**Selection from crystals that contain zirconium by formation energy**

The search covers 15 crystals that contain zirconium, with the aim of finding a formation energy of −1.9083 eV/atom (tolerance 0.0500 eV/atom). Candidates were calculated one after another with PET-OMAD-S in UPET. The table below lists the volume per atom of each candidate as known from earlier calculations.

| candidate | structure | volume per atom (Å³) |
|---|---|---|
| ZrHf4Ta5Si6 | P3 | 16.89 |
| ZrTi2VGe4 | Pmmm | 15.92 |
| Zr3Hf3SiN7 | I4mm | 11.22 |
| ZrSiSe | P4/nmm | 17.95 |
| Sc3ZrB2C4 | Amm2 | 11.52 |
| Zr2HfCN2 | P3m1 | 11.96 |
| MgZr2IN3 | P4/mmm | 15.11 |
| Zr2Ag | I4/mmm | 20.55 |
| ZrTi2C | P6_3/mmc | 15.22 |
| Zr3TiN4 | I4/mmm | 11.24 |
| ZrNb2PdSi4 | Pm | 15.47 |
| Zr2Ti2C3N | R-3m | 11.13 |
| Zr2CS | P6_3/mmc | 15.02 |
| ZrHfTi2Si2Ge2 | Pm | 16.29 |
| ZrTa2MoC2 | P3m1 | 13.85 |

Among crystals that contain zirconium, a larger volume per atom has mostly gone with a higher formation energy in earlier results, and the selection was made accordingly. Starting with Zr2Ag, the formation energy comes out as −0.1179 eV/atom. The value lies above the target. Zr3TiN4, whose volume per atom is smaller at 11.24 Å³, was calculated next and gives −1.9228 eV/atom. With this result within the tolerance, the search is complete. It required two runs.